This workflow searches 9 crystals that contain hafnium for an effective electron mass of 0.49 mₑ, accepting results within 0.01 mₑ. Each candidate is calculated in turn with PBE in CP2K. The candidates and their minimum direct gap, as found in earlier calculations, are as follows.

| candidate | structure | minimum direct gap (eV) |
|---|---|---|
| HfZn2SnO6 | R3 | 2.486 |
| HfGePbO6 | P2 | 2.097 |
| MgHfZnSiO6 | R3 | 4.058 |
| Ba3Zr2HfO9 | P4/mmm | 3.428 |
| HfSiGe2O8 | C2 | 4.157 |
| NaHfCuN2 | P-4m2 | 0.860 |
| Ba3Zr2HfO9 | Cmmm | 3.474 |
| Mg2HfTiO6 | Fm-3m | 1.068 |
| RbLaHf2S6 | P4/mmm | 0.932 |

The search draws on a trend seen in earlier results for crystals that contain hafnium, where a larger minimum direct gap mostly comes with a larger effective electron mass. First, HfZn2SnO6 is calculated, giving 0.29 mₑ. As the value falls short of the target, a crystal with a larger minimum direct gap is chosen next. This is Ba3Zr2HfO9 (P4/mmm), at 3.428 eV, and the result is 0.48 mₑ. This is the crystal the search was looking for, so it ends here.